I search 12 crystals that contain indium for a formation energy of -1.527 eV/atom, within 0.080 eV/atom. Each candidate gets its own SevenNet-l3i5+D3(BJ) calculation in SevenNet 0.13.0. We already have the mean nearest-neighbour distance for every candidate from earlier calculations. They are:

```
candidate              mean nearest-neighbour distance (Å)
Ga3In4As7 (R3m)                                       2.54
GaIn7Se8 (Cm)                                         2.62
Al4GaIn3N8 (P1)                                       1.95
AlInCdO4 (R3m)                                        2.01
Zn3In2S6 (P3m1)                                       2.38
Sr3TaIn3Si2O14 (P321)                                 1.92
MgIn2Te4 (I-4)                                        2.81
In2S3 (R-3c)                                          2.56
Al3In2As5 (C2)                                        2.50
In4TeSe2S (P3m1)                                      2.68
AlInO3 (P6_3/mmc)                                     1.95
Na2InH4O4F (P4/nmm)                                   1.37
```

For crystals that contain indium, earlier results show the mean nearest-neighbour distance and the formation energy mostly rising together. I use this to pick the next candidate. The first candidate is In4TeSe2S, with a formation energy of -0.448 eV/atom. Since the result lies above the target, I pick Al4GaIn3N8, whose mean nearest-neighbour distance is smaller at 1.95 Å. It gives -0.782 eV/atom. That is too high, so I take a crystal with a smaller mean nearest-neighbour distance next: Na2InH4O4F, whose mean nearest-neighbour distance is 1.37 Å. It gives -1.496 eV/atom. That is within the tolerance, so this is the crystal the search was for.